Here I determine, with r2SCAN calculations in GPAW, the thickness of a film with (10-10) faces at which GaSb (wurtzite) has a minimum direct gap of 0.942 eV within 0.007 eV. I can give results for 3.7, 7.5, 11.2 and 14.9 Å only, since these are the settings at which runs are possible.

I start at 3.7 Å, which gives 1.884 eV.

At the extreme setting used first, the computed value is too high. The remaining settings lie on a single side, and 11.2 Å is taken next. It gives 0.938 eV.

That is close enough to the target of 0.942 eV, and the search ends here.